### A target band gap among crystals that contain magnesium

A band gap of 3.61 eV, to within 0.10 eV, is wanted from among 9 crystals that contain magnesium. The band gap is worked out in GPAW with LDA, one crystal at a time.

The formation energy of every candidate is already known from earlier calculations. The values are these.

```
candidate	structure	formation energy (eV/atom)
MgHgTe2	R3m	-0.4944
Mg6Te2SeS3	P3m1	-1.2056
Mg3ZnTeSe3	P1	-0.9892
CsMgAgSe2	P-4m2	-0.4058
MgBeO2	P3m1	-2.7991
MgZn2SeS2	P3m1	-1.0143
MgZn2Te3	P3m1	-0.5258
MgSnO3	P4mm	-2.0543
Mg2CdO3	P-3m1	-2.4078
```

Among crystals that contain magnesium, a higher formation energy has mostly gone with a smaller band gap in earlier results. The search uses this as a guide, within crystals that contain magnesium.

For MgBeO2, the first candidate, the band gap is 4.74 eV. Since the value is too high, MgSnO3 is chosen for its higher formation energy of -2.0543 eV/atom. Its result is 1.48 eV. A straight line through the two latest results meets the target at a formation energy of about -2.5409 eV/atom. Mg2CdO3 (-2.4078 eV/atom) is the nearest still untried, and it gives 2.26 eV. The search stops here without a result. The target was 3.61 eV. Going by the rule and the values gathered, the formation energy should lie between -2.7991 eV/atom and -2.4078 eV/atom, yet no candidate still to be tried falls within those bounds. MgBeO2 came closest, at 4.74 eV.